### Finding a crystal with the required formation energy among crystals of space group Pmmn that contain carbon

Task: among 8 crystals of space group Pmmn that contain carbon, identify one whose formation energy is -0.833 eV/atom to within 0.080 eV/atom. The formation energy is obtained with PBEsol calculations in the unnamed code, one crystal at a time. From earlier calculations, the volumes per atom of the candidates are as follows.

```
candidate  volume per atom (Å³)
Hf2CN                    11.842
HfTiC2                   11.102
RuC2                      9.246
OsC2                     10.753
Nb2CN                    10.795
Zr2CN                    12.278
Ti2CN                     9.584
ZrNbC2                   11.803
```

Earlier results suggest that, for crystals of space group Pmmn that contain carbon, a larger volume per atom usually comes with a lower formation energy, so we choose accordingly. The calculation for Zr2CN, taken first, gives -1.480 eV/atom. Too low. We therefore take ZrNbC2, whose volume per atom is smaller (11.803 Å³), and obtain -0.794 eV/atom. This is the crystal we were looking for, so the search ends here.